The question addressed is at which biaxial strain in the (0001) plane the volume per atom of NbW2MoS8 (P3m1) comes to 17.4 Å³, within 0.1 Å³. It is answered with PBE+D3(BJ) calculations in GPAW. No settings other than -0.8, 0, +0.8 and +1.6 % can be used for runs.

The initial calculation is performed at 0 % and yields 17.6 Å³. The value obtained so far is too high. Since stretching a crystal usually gives it more volume, -0.8 % was run next, and 17.4 Å³ was obtained. The tolerance is met, and the search is concluded after two runs.